# Screening crystals of space group R32 for a chosen value of the formation energy

Using PBEsol in VASP, we calculate the formation energy of 9 crystals of space group R32 one at a time until one comes to -2.2427 eV/atom, within 0.0800 eV/atom. For reference, the table below lists the mean nearest-neighbour distance of every candidate, taken from earlier calculations.

```
candidate   mean nearest-neighbour distance (Å)
W3P2N                                    2.3329
CsBe2BO3F2                               1.6252
ZnSnO3                                   2.0327
ScIn3O6                                  2.1043
KLiBi2O6                                 2.1543
HfHgO3                                   2.0852
CrWMoN3                                  2.1082
LiNb2AgO6                                2.0217
Nb3Ga2W3                                 2.5865
```

The choice is guided by what earlier results show for crystals of space group R32, namely that a larger mean nearest-neighbour distance mostly comes with a higher formation energy.

The search begins with CrWMoN3, which gives -0.5512 eV/atom. To bring the value down, we pick CsBe2BO3F2, whose mean nearest-neighbour distance of 1.6252 Å is smaller. This yields -2.8880 eV/atom. The result lies below the target. We therefore move to LiNb2AgO6, with a larger mean nearest-neighbour distance of 2.0217 Å, and obtain -2.2740 eV/atom. This is the crystal we were looking for, and the search ends here.